Calculations with r2SCAN in the unnamed plane-wave code are used to find out at which pressure the mean nearest-neighbour distance of SrZrAl2O6 (P4/mmm) equals 1.9794 Å, to within 0.0008 Å. No run can be made at settings other than 0, 2, 4 and 6 GPa.

At 4 GPa, the first calculation gives 1.9682 Å.

The next setting follows from the fact that pressure usually brings the atoms closer together. Since the value so far is too low, the run is made at 0 GPa, and the result is 1.9789 Å.

The search is complete after two runs, because this value is within the tolerance.